### Searching crystals that contain aluminium for a target density of states near the Fermi level

Which of 8 crystals that contain aluminium has a density of states near the Fermi level of 1.1 states/eV per atom, within 0.1 states/eV per atom? We calculate the density of states near the Fermi level for one candidate at a time, with PBEsol+SOC in GPAW. We take the structures as relaxed with r2SCAN.

The table gives the known mean atomic mass of each candidate.

```
candidate           mean atomic mass (u)
AlGa2Sb2P (P3m1)                      73
SrAlGe (P-6m2)                        62
AlCu2 (P4/nmm)                        51
Ti2NbAl6 (C222)                       39
AlPt3 (Cu3Au type)                   153
Ti2Al6Mo (C222)                       39
AlAs (rock salt)                      51
Ti2TaAl6 (C222)                       49
```

We draw on earlier results for crystals that contain aluminium. In these, a higher mean atomic mass mostly means a lower density of states near the Fermi level. That steers the choice.

1. First we calculate AlGa2Sb2P. We get 0.0 states/eV per atom.
2. This is too low. So we pick a crystal with a lower mean atomic mass: Ti2NbAl6, with 39 u. It gives 1.1 states/eV per atom.

Ti2NbAl6 meets the target with 1.1 states/eV per atom. The search takes two runs.